## Results of the volume per atom search over crystals of space group P2/m

Among 11 crystals of space group P2/m, I looked for one with a volume per atom of 9.364 Å³, within 0.600 Å³, calculating one at a time with PBEsol in VASP 6.6.1. The table gives the mean atomic mass, known beforehand, for each candidate.

| candidate | mean atomic mass (u) |
|---|---|
| TaNbSb4 | 127 |
| ScAlSeS2 | 43 |
| Ti7MoN8 | 34 |
| CaTi2S4 | 38 |
| Cr3RuAs4 | 70 |
| Ge2Sn4Te3Se3 | 103 |
| Si3Pb | 73 |
| Ni2AgAu | 106 |
| AlCo3Cu | 53 |
| ZrTi2CrN4 | 37 |
| Hf5TiN6 | 85 |

Among crystals of space group P2/m, a higher mean atomic mass has mostly gone with a larger volume per atom in earlier results. That steered which candidate I picked next. First up was AlCo3Cu, with a result of 11.160 Å³. That is too high, so the next candidate needed a lower mean atomic mass: CaTi2S4, with 38 u. It gave 19.167 Å³. Contrary to the rule of thumb, CaTi2S4 ended up further from the target, so other things besides the mean atomic mass matter too. Since the result was too high, I moved to a crystal with a lower mean atomic mass, Ti7MoN8 (34 u), and got 9.366 Å³. That matches the target of 9.364 Å³, so the search among the crystals ended here after three runs.